The question is at which biaxial strain in the (001) plane the volume per atom of Co3Ir (Cmc2_1) reaches 11.949 Å³, within 0.020 Å³. We answer it with PBE calculations in VASP 6.6.1. For this question, only the settings -0.8, 0, +0.8 and +1.6 % are open to us in the runs.

At +0.8 %, the first calculation gives 12.083 Å³. Known from physics: stretching a crystal usually gives it more volume. With the current value too high, the search moves to -0.8 % and obtains 11.832 Å³. From a linear estimate through the two most recent runs, the target should lie at about -0.05 %. The next run is at 0 %, the nearest available setting, and gives 11.956 Å³. That is close enough to the target, and no further run is needed.

The following table summarises the runs in the sequence in which they were performed.

| strain (%) | volume per atom (Å³) |
|---|---|
| 0.8 | 12.083 |
| -0.8 | 11.832 |
| 0 | 11.956 |